Can one of 11 crystals of three elements reach a maximum zone-centre phonon frequency without LO shift of 269.09 cm⁻¹? A match within 20.00 cm⁻¹ counts. We test candidates one after another with MACE-MPA-0, run in MACE 0.3.16. One property is known from the start: the mean atomic mass. The table lists it for every candidate.

| candidate | mean atomic mass (u) |
|---|---|
| TaMoB4 (Pmmm) | 53.36 |
| CoIr3Si4 (Pm) | 93.49 |
| NbCrN2 (P3m1) | 43.23 |
| TaNbSe5 (C2/m) | 95.53 |
| In2Cu2O5 (P6_3/mmc) | 48.53 |
| Fe2SiGe (Pmn2_1) | 53.10 |
| Fe3W3Sn2 (P-6m2) | 119.56 |
| LuYO3 (R-3c) | 62.37 |
| Ni3PtPb4 (R3m) | 149.99 |
| CdAuSn (P6_3/mmc) | 142.70 |
| Sb2SeO2 (I4/mmm) | 70.90 |

Earlier results for crystals of three elements show a pattern. Those with a higher mean atomic mass mostly have a lower maximum zone-centre phonon frequency without LO shift. This guides the choice of the next candidate.

1. CdAuSn comes first. It gives 121.33 cm⁻¹.
2. To bring the value up, we need a lower mean atomic mass. TaNbSe5 has 95.53 u and gives 238.73 cm⁻¹.
3. A linear estimate points to a mean atomic mass near 83.33 u. The nearest remaining candidate is CoIr3Si4, with 93.49 u. Its result is 448.10 cm⁻¹.

The search ends here without a match. Going by the results so far and the rule behind the search, the wanted crystal should have a mean atomic mass between 93.49 u and 95.53 u. None of the untried candidates falls in that range. The closest result came from TaNbSe5, at 238.73 cm⁻¹.